For ZrO2 (P2_1/c), we seek the biaxial strain in the (001) plane that brings the density to 5.779 g/cm³, allowing a deviation of 0.008 g/cm³. The values come from LAMMPS 22 Jul 2025 calculations with rigid-ion Morse. Calculations are available at -1.5, -0.75, 0, +0.75 and +1.5 % and at no other settings.

The search opens with a run at +0.75 %, which gives 5.735 g/cm³. So far the result is too low. It is known that stretching a crystal usually lowers its density, and this points the search toward 0 %. The value there is 5.780 g/cm³. With this result inside the tolerance, the search stops here, having taken two runs.